Task: find the thickness of a film with (111) faces at which the density of states near the Fermi level of Rh (fcc) reaches 1.83 states/eV per atom, within 0.02 states/eV per atom. Each trial is a PBEsol calculation in ABINIT. You may choose from 4.4, 6.5, 8.7 and 10.9 Å, and no other settings are possible.

At 6.5 Å, the first run gives 1.65 states/eV per atom. This is too low, and a single run does not show which way to go, so a second run is made at 8.7 Å. It gives 1.58 states/eV per atom. The last step went the wrong way, so the next run is at 4.4 Å, on the other side. It gives 1.84 states/eV per atom. With this, the result is within the tolerance and we stop after three runs.